Pressure and the mean nearest-neighbour distance of Mo3Ge (Pm-3n)

For Mo3Ge (Pm-3n), which pressure gives a mean nearest-neighbour distance of 2.497 Å within 0.001 Å? Calculations with LDA in VASP 6.6.1 decide. Given: calculations can be carried out at 0, 1.5, 3, 4.5 and 6 GPa and at no intermediate or further setting.

The first run is at 0 GPa and gives 2.515 Å. The value so far is too high. Since pressure usually brings the atoms closer together, the next setting is 1.5 GPa, on the side this indicates. It gives 2.511 Å.

The last two runs, joined by a straight line, put the target near 6.8 GPa. Run at 6 GPa, the closest available: 2.497 Å. That meets the target of 2.497 Å within the tolerance, so no further run is needed.